**Adjusting share of Sc replaced by Mn to reach a target net spin moment per atom in ScS (rock salt)**

This section reports on a search for the share of Sc replaced by Mn at which ScS (rock salt) attains a net spin moment per atom of 1.06 μB, with a tolerance of 0.10 μB. All runs use HSE06 in VASP. Prior to these calculations, the crystal structures had been relaxed with r2SCAN. It should be noted that results can be obtained only at 25, 50, 75 and 100 %.

The initial run was made at 25 % and produced 0.44 μB.

The starting setting was the most extreme one available. Its value fell short of the target. Settings on the far side do not exist, so the search moved the other way. With 75 %, the value is 1.75 μB.

A straight line through the last two runs reaches the target at about 49 %. The nearest available setting is 50 %, which gave 1.07 μB.

This value agrees with the target of 1.06 μB within the tolerance, and the search ends here.